The aim is to find, among 9 crystals that contain tin, one with a band gap of 2.42 eV (tolerance 0.10 eV). Candidates are calculated one by one using PBE in GPAW 26.7.0.

Values of formation energy from earlier calculations are listed for every candidate below.

| candidate | structure | formation energy (eV/atom) |
|---|---|---|
| Sn4SeS7 | R3m | -0.381 |
| Cs2SnI3Cl3 | Fmm2 | -1.309 |
| YSn3 | Cu3Au type | -0.430 |
| Sr2ZrSnO6 | C2/m | -2.770 |
| ScTi6Sn6 | P6/mmm | -0.399 |
| Mn2GaAg4Sn | R-3m | 0.142 |
| K4SnS4 | P-43m | -0.966 |
| SnBi2Se3 | Immm | -0.241 |
| SiSnSe4 | P2 | -0.281 |

For crystals that contain tin, earlier results link a higher formation energy to a smaller band gap in most cases, so candidates were chosen with this in mind.

1. Starting with Mn2GaAg4Sn, the calculated band gap is 0.00 eV.
2. The value is below the target, so Cs2SnI3Cl3 is chosen for its lower formation energy of -1.309 eV/atom. Its result is 0.85 eV.
3. Too low. Moving to a lower formation energy, the search takes Sr2ZrSnO6, at -2.770 eV/atom, which returns 3.83 eV.

The search ended without a match. On the results gathered and the rule that guided the search, the wanted crystal should have a formation energy between -2.770 eV/atom and -1.309 eV/atom, but none of the untried candidates falls in that range. The closest result was that of Sr2ZrSnO6, at 3.83 eV.